## Finding a crystal with a given ionisation energy among films that contain oxygen

We look for a crystal among 14 films that contain oxygen whose ionisation energy is 2.588 eV, to within 0.100 eV. Candidates are calculated one by one with PBEsol in the unnamed plane-wave code.

The mean nearest-neighbour distance of each candidate is known from earlier calculations and is listed below.

\begin{tabular}{lrrr}
\hline
candidate & crystal structure & film & mean nearest-neighbour distance (Å) \\
\hline
K2O(110) & antifluorite & 6.7 Å & 2.6623 \\
Ge2SnO6(001) & C2/c & 5.3 Å & 1.7874 \\
PbO2(010) & Pbcn & 14.8 Å & 2.1282 \\
TiZnO3(0001) & R-3 & 13.8 Å & 1.8893 \\
ScVO4(101) & I4\_1/a & 4.4 Å & 1.7531 \\
Na2PbO2(010) & P2\_12\_12\_1 & 6.8 Å & 2.1779 \\
CuPbAsO4(001) & P-1 & 15.0 Å & 1.8268 \\
Gd2O3(11-20) & – & 7 Å, Gd at the surface & 2.1865 \\
YTaO4(100) & P2\_1 & 10.2 Å & 1.9961 \\
ThGeO4(001) & I4\_1/a & 11.5 Å & 1.8685 \\
GaBiTeO6(11-20) & P312 & 10.4 Å & 1.9451 \\
LuGaO3(001) & C2/m & 11.9 Å & 1.8989 \\
ZnO(110) & P4\_2/mnm & 5.9 Å & 1.8696 \\
Y2O3(100) & – & 11 Å, O at the surface & 2.2105 \\
\hline
\end{tabular}

For films that contain oxygen, earlier results suggest that a larger mean nearest-neighbour distance usually comes with a lower ionisation energy, and the search follows this.

1. The search begins with TiZnO3(0001), and the result is 6.432 eV.
2. Since the result exceeds the target, the next choice is K2O(110), whose mean nearest-neighbour distance of 2.6623 Å is larger. It yields 2.555 eV.

This crystal is the one the search was for. It took two runs to find it.